Tuning the density of Ba2PbO4 (I4/mmm) by pressure

At which pressure does Ba2PbO4 (I4/mmm) reach a density of 7.390 g/cm³, within 0.060 g/cm³? We answer this with PBE calculations in VASP. Runs can only be done at 0, 5, 10, 15 and 20 GPa.

We start at 0 GPa and obtain 7.000 g/cm³.
So far the result is too low. Given that pressure raises the density, 5 GPa is the natural next step, and it gives 7.376 g/cm³.
Since this falls within the tolerance, no further run is needed.